## Screening of crystals of space group P-3m1 for a target c-axis lattice thermal conductivity at 300 K

It is to be found which of 16 crystals of space group P-3m1 reaches a c-axis lattice thermal conductivity at 300 K of 15 W/(m K) to within 1 W/(m K). For this, PET-MAD-S 1.6 calculations in UPET are run on one candidate at a time.

The following table gives the mean atomic mass, already known, for each candidate.

```
candidate  mean atomic mass (u)
Lu2InN3                   84.46
Li2SnN2                   32.12
AlGa2N3                   34.74
CaCd2As2                  82.95
BaMg2Bi2                 120.78
BaCd2As2                 102.40
SrZn2P2                   56.07
SrMg2Sb2                  75.95
CaZn2As2                  64.14
BaMg2Sb2                  85.89
CaZn2N2                   39.77
Al2GaN3                   27.62
SrMg2Bi2                 110.84
CaZn2P2                   46.56
AlGaAg2O4                 47.06
BaMg2As2                  67.16
```

Earlier results for crystals of space group P-3m1 show that those with a higher mean atomic mass mostly have a lower c-axis lattice thermal conductivity at 300 K. This trend is used to guide the choice of candidates.

1. A first calculation was made for BaMg2As2, giving 5 W/(m K).
2. The value is too low. The search moves to a lower mean atomic mass. For Al2GaN3, with 27.62 u, the result is 15 W/(m K).

This crystal is therefore taken to be the one sought, and the search is concluded after two runs.